The question here is what pressure brings the mean nearest-neighbour distance of C (diamond) to 1.5369 Å, to within 0.0004 Å. Calculations with non-SCC DFTB in DFTB+ answer it. The settings we could run are 0, 2, 4, 6 and 8 GPa. Nothing in between was computed.

Run 1 at 0 GPa comes out at 1.5453 Å. Pressure usually brings the atoms closer together. Given that the value is too high, 2 GPa is the sensible next setting, and it gives 1.5432 Å.

A straight line through the last two runs reaches the target at about 8.0 GPa. The nearest available setting is 8 GPa, which gives 1.5371 Å. That is within the tolerance, so the search stops here.